Looking for the pressure that gives TiSi (Pnma) the wanted lattice parameter a

We want the lattice parameter a of TiSi (Pnma) at 6.429 Å, within 0.007 Å, and need the pressure that gets us there. Method: PET-OMat-S, program: UPET. The available settings are limited to 0, 2.5, 5 and 7.5 GPa, and the answer must be sought among these.

Starting point 0 GPa, result 6.564 Å. With the value too high and knowing that pressure usually shortens the lattice parameters, we step over to 5 GPa. That run gives 6.473 Å. The linear estimate says about 7.4 GPa. We ran the nearest available setting, 7.5 GPa, and got 6.430 Å. This falls within the tolerance of the target, and the search ends after three runs.

Below is the full list of runs described above, kept in run order.

| pressure (GPa) | a (Å) |
|---|---|
| 0 | 6.564 |
| 5 | 6.473 |
| 7.5 | 6.430 |